Finding the biaxial strain in the (100) plane that gives PbBiClO2 (Cmcm) a chosen minimum direct gap

The task: find the biaxial strain in the (100) plane at which PbBiClO2 (Cmcm) has a minimum direct gap of 1.981 eV, to within 0.006 eV. We compute with PBE in Quantum ESPRESSO. A relaxation with PBEsol provides the crystal structures used here. Only -3, -2, -1 and 0 % are available as settings for the runs.

The first run, at 0 %, gives 2.065 eV. The run at the extreme setting returns a value above the target. This leaves settings on one side only, and the next candidate there is -1 %. It yields 2.027 eV. A straight line through the last two runs reaches the target at about -2.2 %. The nearest available setting, -2 %, gives 1.984 eV. With this run the target 1.981 eV is met within the tolerance. The search is complete after three runs.